Among 10 crystals of two elements, a crystal is sought whose maximum atomic spin moment lies within 0.10 μB of 3.64 μB. The maximum atomic spin moment is obtained candidate by candidate from SCAN calculations in VASP. The structures used here were relaxed beforehand with PBE.

The density of states near the Fermi level of each candidate is known from earlier calculations and is listed below.

<table>
<tr><th>candidate</th><th>DOS within 0.2 eV of the Fermi level (states/eV per atom)</th></tr>
<tr><td>Ni3Pd (Fm-3m)</td><td>1.0</td></tr>
<tr><td>FePd3 (Cu3Au type)</td><td>0.6</td></tr>
<tr><td>CrSi (P2_13)</td><td>0.8</td></tr>
<tr><td>Fe7Co (Cmmm)</td><td>0.7</td></tr>
<tr><td>FeNi3 (Cu3Au type)</td><td>0.6</td></tr>
<tr><td>MnAs (NiAs type)</td><td>0.4</td></tr>
<tr><td>FePt3 (Cu3Au type)</td><td>0.8</td></tr>
<tr><td>Ni3Pd (P-6m2)</td><td>1.5</td></tr>
<tr><td>Ni3Pd2 (R-3m)</td><td>0.8</td></tr>
<tr><td>Ni3Pd (P6_3/mmc)</td><td>0.8</td></tr>
</table>

Within crystals of two elements, earlier results suggest that the maximum atomic spin moment is mostly smaller where the density of states near the Fermi level is higher. The candidates are chosen with this in mind.

The first candidate is Ni3Pd (Fm-3m), whose maximum atomic spin moment comes out as 0.81 μB. The result lies below the target. Accordingly, MnAs was selected, whose density of states near the Fermi level of 0.4 states/eV per atom is lower. Its calculation yielded 3.58 μB. This crystal is therefore the one sought, and the search is concluded after two runs.